**Band gap of Zn2BeS3 (P3m1) as a function of biaxial strain in the (10-10) plane**

For Zn2BeS3 (P3m1), the band gap is to be brought to 4.22 eV within 0.03 eV by choosing the biaxial strain in the (10-10) plane. Runs use GLLB-SC in GPAW 26.7.0. Before these calculations, each structure was relaxed using PBEsol. Runs are possible only at 0, +1, +2 and +3 %.

The search begins at 0 %, which gives 4.60 eV. Since the first run sat at the edge of the available settings and its value was too high, the remaining settings all lie on one side. Of these, +2 % is tried next and gives 4.24 eV. +2 % is the answer, with 4.24 eV. In total the search used two runs.